# Search among crystals of four elements for a target band gap

We searched 12 crystals of four elements for one with a band gap of 4.113 eV (within 0.200 eV). Candidates were calculated one after another with HSE06@PBE in GPAW. Structure relaxation had been done in advance, with r2SCAN.

The candidates and their already known mean atomic masses were as follows.

| candidate | structure | mean atomic mass (u) |
|---|---|---|
| SiGeN2O | Cc | 29 |
| Y4MgZnS8 | F-43m | 50 |
| Zr3Si6Ge3N16 | P1 | 32 |
| KTlPb2I6 | C2/m | 142 |
| LaB2BrO4 | P-1 | 38 |
| NaLiY2Te4 | Cm | 90 |
| Na3PN2O6 | Imm2 | 19 |
| MgCdHgSe3 | P3m1 | 96 |
| BaCaHf2O6 | Pmm2 | 63 |
| Ba2NbBiO6 | Amm2 | 67 |
| ZnCdSeS | Pmc2_1 | 72 |
| BaHfSi3O9 | P-6c2 | 39 |

The choice followed earlier results for crystals of four elements, in which a higher mean atomic mass was mostly accompanied by a smaller band gap.

1. A first calculation for Ba2NbBiO6 gave 1.599 eV.
2. The result fell short of the target, so we went to Na3PN2O6, whose mean atomic mass of 19 u is lower. It gave 4.095 eV.

The target was met by Na3PN2O6 at 4.095 eV.